Which of 11 crystals of space group C2/c that contain oxygen had a band gap of 3.82 eV, within 0.10 eV? The band gap was calculated for one candidate at a time with PBE in Quantum ESPRESSO 7.5.

For each candidate, the mean atomic mass was known beforehand:

| candidate | mean atomic mass (u) |
|---|---|
| Li4B2O5 | 12 |
| InAuO3 | 72 |
| Li2PbO2 | 51 |
| Li2ZrO3 | 26 |
| K2GeO3 | 33 |
| Li2CrO3 | 19 |
| Ag2PbO2 | 91 |
| GaAuO3 | 63 |
| AlAuO3 | 54 |
| Na2TaNbO6 | 42 |
| Na4B2O5 | 18 |

This rule held for crystals of space group C2/c that contain oxygen in earlier results: those with a higher mean atomic mass mostly had a smaller band gap. It shaped the order of the search. The calculation for Ag2PbO2, the first candidate, gave 1.35 eV. Too low, and the search moved to a lower mean atomic mass, choosing Li2PbO2 (51 u), which gave 2.40 eV. Since the value was below the target, Li2ZrO3 was tried next, with a lower mean atomic mass of 26 u. The result was 3.91 eV. With that result, the search had found its crystal after three runs.